**On the biaxial strain in its plane required for a given ionisation energy of HfPtS4 (single layer)**

At what biaxial strain in its plane does the ionisation energy of HfPtS4 (single layer) reach 6.232 eV, to within 0.005 eV? This question is addressed here by calculations with RPBE in GPAW 26.7.0. The set of settings at which calculations were possible is limited to 0, +0.5, +1 and +1.5 %.

The starting point is 0 %, for which the calculation returns 6.162 eV.
A value that is too low at an extreme setting leaves only one direction open. Accordingly, +1 % was examined next, and it gave 6.235 eV.
Since this agrees with the target of 6.232 eV to within the tolerance, the search concludes after two runs.
The runs, when interpolated, suggest that the value would equal 6.232 eV exactly at about +0.959 %.